To find which of 8 sheets that contain iodine reaches an effective hole mass of 0.461 mₑ to within 0.050 mₑ, candidates were calculated in turn using PBE+D3(BJ) as implemented in VASP. The table below lists the candidates together with their band gap, taken from earlier calculations.

| candidate | form | band gap (eV) |
|---|---|---|
| SI2O6 | single layer | 2.13 |
| SrIBr | single layer | 4.43 |
| HfIN | 2 layers | 0.95 |
| InTeI | single layer | 1.29 |
| CuI | 3 layers | 1.74 |
| BiSbSe2I2 | 2 layers | 1.40 |
| BiSbI6 | single layer | 2.30 |
| PbIBr | single layer | 2.76 |

Earlier results for sheets that contain iodine show that those with a larger band gap mostly have a larger effective hole mass, and this trend guided the choice.

1. The first candidate is BiSbI6, whose effective hole mass comes out as 1.667 mₑ.
2. This is too high, so a crystal with a smaller band gap is taken next: InTeI, with a band gap of 1.29 eV. It gives 0.790 mₑ.
3. The result lies above the target, and the search moves to a smaller band gap. For HfIN (0.95 eV) the calculation yields 0.450 mₑ.

This crystal is therefore the one that was sought, and the search ended there.